At which biaxial strain in its plane does the mean nearest-neighbour distance of InGe2SbS5 (single layer) come to 2.6600 Å, within 0.0020 Å? The search answers this with r2SCAN calculations in the unnamed plane-wave code. Calculations are available only at 0, +1.2, +2.4 and +3.6 %.

The search starts at 0 %. The result is 2.6464 Å. A result that is too low calls for a change of setting. The change is chosen because stretching a crystal usually moves its atoms apart. +1.2 % is taken next. It yields 2.6587 Å. The tolerance is met. The search took two runs in total.